## Search for a given minimum direct gap among crystals of space group R3m

The search looked for a minimum direct gap of 1.153 eV, within 0.050 eV, among 8 crystals of space group R3m. Each candidate was calculated in turn in the unnamed code at the r2SCAN+D3(BJ)-ATM level. The geometries used here came from an earlier relaxation with r2SCAN.

The mean atomic mass was already known for each candidate and is listed below.

\begin{tabular}{lr}
\hline
candidate & mean atomic mass (u) \\
\hline
Zn5Cd2Se7 & 79 \\
Cd3Hg2Se2S3 & 99 \\
Al2In3As5 & 77 \\
Al2In3P5 & 55 \\
Zn5Cd2Te7 & 103 \\
ZrHf2GeO8 & 54 \\
AlGa4As5 & 68 \\
Zn5Cd2S7 & 55 \\
\hline
\end{tabular}

Earlier results for crystals of space group R3m showed that those with a higher mean atomic mass mostly had a smaller minimum direct gap, and this guided the choice of candidates.

Al2In3P5 was calculated first. Its minimum direct gap was 1.683 eV. To bring the value down, AlGa4As5 was calculated next, its mean atomic mass being 68 u and thus higher. The result was 1.128 eV. This was the crystal sought, and the search ended after two runs.